### Which of the crystals of space group Cm reaches the wanted volume per atom

The aim is to find, among 11 crystals of space group Cm, a crystal whose volume per atom is 13.6 Å³ to within 0.4 Å³. The volume per atom was computed with PBEsol in VASP, one candidate at a time. The following table gives the known mean atomic mass of each candidate.

```json
[
  {"candidate": "AlGa2In2As2P3", "mean atomic mass (u)": 64},
  {"candidate": "AlSbN2", "mean atomic mass (u)": 44},
  {"candidate": "Al3In3As2P4", "mean atomic mass (u)": 58},
  {"candidate": "Al4Co2Pt", "mean atomic mass (u)": 60},
  {"candidate": "ZnNiO2", "mean atomic mass (u)": 39},
  {"candidate": "TaV3P4", "mean atomic mass (u)": 57},
  {"candidate": "AlIn5N6", "mean atomic mass (u)": 57},
  {"candidate": "Si4GeSn2C5", "mean atomic mass (u)": 40},
  {"candidate": "ZnCd3TeSe2S", "mean atomic mass (u)": 90},
  {"candidate": "Cu5Ag4Sn2Sb", "mean atomic mass (u)": 92},
  {"candidate": "MgZn4HgO6", "mean atomic mass (u)": 49}
]
```

Among crystals of space group Cm, a higher mean atomic mass mostly goes with a larger volume per atom, according to earlier results. This guides which candidate to try next.

For the first candidate, AlGa2In2As2P3, the calculation yields a volume per atom of 23.1 Å³.

Too high a value calls for a lower mean atomic mass. The next candidate is ZnNiO2, at 39 u, and it gives 11.3 Å³.

A linear estimate from the last two results places the target near a mean atomic mass of 44 u. The closest remaining candidate is AlSbN2, at 44 u, which gives 15.0 Å³.

From the last two results, a straight line suggests a mean atomic mass of about 42 u. The nearest candidate still available is Si4GeSn2C5, with 40 u, and its result is 13.4 Å³.

That matches the target of 13.6 Å³, so this is the crystal sought, found after four runs.